Let's find a crystal among 11 crystals that contain sulfur whose minimum direct gap is 3.17 eV, within 0.09 eV. We run VASP 6.6.1 with r2SCAN on one candidate at a time. Each candidate's formation energy is already known from earlier calculations, and the table collects them:

<table>
<tr><th>candidate</th><th>structure</th><th>formation energy (eV/atom)</th></tr>
<tr><td>Sr3SeS2</td><td>P-3m1</td><td>-2.4324</td></tr>
<tr><td>Al2CS</td><td>P-4m2</td><td>-0.7129</td></tr>
<tr><td>Rb2Ni3S4</td><td>Fmmm</td><td>-0.8889</td></tr>
<tr><td>Mg6TeS5</td><td>C2</td><td>-1.5293</td></tr>
<tr><td>LaSc3S6</td><td>Imm2</td><td>-2.1606</td></tr>
<tr><td>Cd3TeS2</td><td>I-4m2</td><td>-0.6869</td></tr>
<tr><td>ZnPbSeS</td><td>Pmm2</td><td>-0.5764</td></tr>
<tr><td>AuIrS2</td><td>R-3m</td><td>-0.4422</td></tr>
<tr><td>Na2SnBiAsS6</td><td>P3</td><td>-0.6644</td></tr>
<tr><td>Mg2ZnS3</td><td>P-3m1</td><td>-1.3351</td></tr>
<tr><td>Tl3AsSe2S</td><td>Cm</td><td>-0.3892</td></tr>
</table>

We can use a trend from earlier results: among crystals that contain sulfur, when the formation energy goes up, the minimum direct gap mostly goes down. So when the minimum direct gap should be smaller, we pick a candidate whose formation energy is higher. First up is AuIrS2, with a minimum direct gap of 1.64 eV. This is below the target. The next crystal is Mg6TeS5, whose formation energy of -1.5293 eV/atom is lower. It gives 3.19 eV. This is the crystal we were looking for, so the search ends here.